## Searching films with (11-20) faces for a target surface energy

Among 13 films with (11-20) faces, we seek one whose surface energy is 0.447 J/m², to within 0.070 J/m². Runs in UPET with PET-OMat-S give the surface energy candidate by candidate.

From earlier calculations, the candidates have the following mean nearest-neighbour distances:

```
candidate         crystal structure    film  mean nearest-neighbour distance (Å)
AlGaIn2N4(11-20)               P3m1   5.1 Å                               1.9348
GaInN2(11-20)                  P3m1  10.1 Å                               1.9806
ZnSiN2(11-20)                   R3m   6.1 Å                               1.7601
Al2BiAs(11-20)                  R3m   6.4 Å                               2.5501
VP(11-20)                 NiAs type  11.0 Å                               2.3441
TiWC2(11-20)                   R-3m   7.6 Å                               2.0955
In5Sb3As2(11-20)                R3m   9.0 Å                               2.7627
NiCu(11-20)                 WC type   4.9 Å                               2.4120
AlN(11-20)                 P6_3/mmc  16.5 Å                               1.9013
SiGeC(11-20)                   P3m1   8.3 Å                               1.9756
InAgSe2(11-20)                 R-3m   9.9 Å                               2.6985
Al2BAs3(11-20)                 P3m1   7.7 Å                               2.2578
KNdTe2(11-20)                  R-3m   4.6 Å                               3.1599
```

Earlier results on films with (11-20) faces guide the selection. Where the mean nearest-neighbour distance is larger, the surface energy is mostly lower. The candidate ZnSiN2(11-20) goes first and gives 1.084 J/m². The result exceeds the target. We move to a larger mean nearest-neighbour distance and pick TiWC2(11-20) (2.0955 Å), which gives 2.628 J/m². Contrary to the guide, the result for TiWC2(11-20) drifts from the target. The mean nearest-neighbour distance is only part of the picture. Since the value is too high, we choose In5Sb3As2(11-20), whose mean nearest-neighbour distance is larger at 2.7627 Å. Its result is 0.350 J/m². A linear estimate points to a mean nearest-neighbour distance of roughly 2.7343 Å. The closest remaining candidate is InAgSe2(11-20), with 2.6985 Å. It yields 0.438 J/m². This crystal meets the target of 0.447 J/m². The search ends after four runs.